Target: an electron affinity of 1.850 eV, tolerance 0.100 eV, among 14 films that contain fluorine. The calculations use LDA in GPAW 26.7.0 and treat one candidate at a time. The crystal structures come from an earlier relaxation with PBE. The band gap of each candidate is known from earlier calculations and appears below.

| candidate | crystal structure | film | band gap (eV) |
|---|---|---|---|
| Al4As3F3(010) | Cm | 7.9 Å | 1.8 |
| SrPbF4(11-20) | R-3m | 8.4 Å | 4.7 |
| BaClF(100) | P4/nmm | 6.6 Å | 4.7 |
| LiAgF2(100) | Pmn2_1 | 9.4 Å | 1.0 |
| SrCa2Br2F4(110) | – | 10 Å, Br at the surface | 3.9 |
| NaInF4(11-20) | R-3m | 7.8 Å | 3.9 |
| PbF2(111) | fluorite | 3.5 Å | 3.4 |
| YTeF(100) | P4/nmm | 10.1 Å | 0.9 |
| KAlF4(100) | I-4m2 | 14.6 Å | 5.9 |
| SnF2(001) | P4_12_12 | 6.3 Å | 2.7 |
| CsKY2F8(11-20) | – | 8 Å, Cs at the surface | 6.3 |
| KYF4(11-20) | – | 8 Å, K at the surface | 6.3 |
| RbAlF4(100) | P4/mbm | 10.4 Å | 5.6 |
| SrCa2F6(110) | – | 10 Å, F at the surface | 6.4 |

In films that contain fluorine, a larger band gap usually comes with a smaller electron affinity, according to earlier results. The search relies on this.

The search begins with Al4As3F3(010), whose electron affinity is 3.984 eV. The result exceeds the target. We move to a larger band gap and pick SrPbF4(11-20) (4.7 eV), which gives 1.979 eV. The value is too high. Next comes RbAlF4(100), with a larger band gap of 5.6 eV, and it gives 1.901 eV. That is within the tolerance, so this crystal is the one sought. The search stops here.